## Searching crystals with the zinc-blende structure for a given effective hole mass

Target: effective hole mass equal to 0.354 mₑ within 0.008 mₑ, among 9 crystals with the zinc-blende structure. Method PBE, code FLEUR, one candidate per run. Geometries come from an earlier relaxation with PBEsol.

Each candidate already has a calculated band gap from earlier work. These are the values:

\begin{tabular}{lr}
\hline
candidate & band gap (eV) \\
\hline
GaN & 1.78 \\
SiC & 1.36 \\
CdTe & 0.75 \\
ZnSe & 1.37 \\
CdSe & 0.60 \\
BP & 1.23 \\
BeTe & 1.96 \\
BeSe & 2.61 \\
ZnTe & 1.34 \\
\hline
\end{tabular}

Among crystals with the zinc-blende structure, a larger band gap has mostly gone with a larger effective hole mass in earlier results, so the search uses that. The first run, for CdSe, gives 0.160 mₑ. Below target, so the next candidate has a larger band gap: GaN at 1.78 eV. It gives 0.361 mₑ. This crystal meets the target within the tolerance. Total: two runs.